We sought the biaxial strain in the (010) plane at which the mean nearest-neighbour distance of ZrSi5N8 (Pm) reached 1.7668 Å to within 0.0020 Å, using PET-OMAD-S calculations in UPET. Runs were possible only at -1.5, 0, +1.5 and +3 %.

At 0 %, the first result was 1.7531 Å.

The value was too low. Since stretching a crystal usually moves its atoms apart, the next run used +1.5 %, which gave 1.7656 Å.

That met the target. The final setting was +1.5 %, giving 1.7656 Å, after two runs.